# Finding the pressure that gives Sr2HfTiO6 (P4/mmm) a target lattice parameter a

The aim of this search is to find the pressure at which the lattice parameter a of Sr2HfTiO6 (P4/mmm) reaches 5.5790 Å, within 0.0050 Å. Each run is a PBEsol calculation in VASP. The set of settings for which runs can be carried out is fixed to 0, 3, 6, 9 and 12 GPa.

The first run, at 0 GPa, gives 5.6401 Å. Because pressure usually shortens the lattice parameters, and the value so far is too high, the workflow moves to 6 GPa. This run gives 5.5820 Å. With this result inside the tolerance, the workflow stops, having used two runs in total.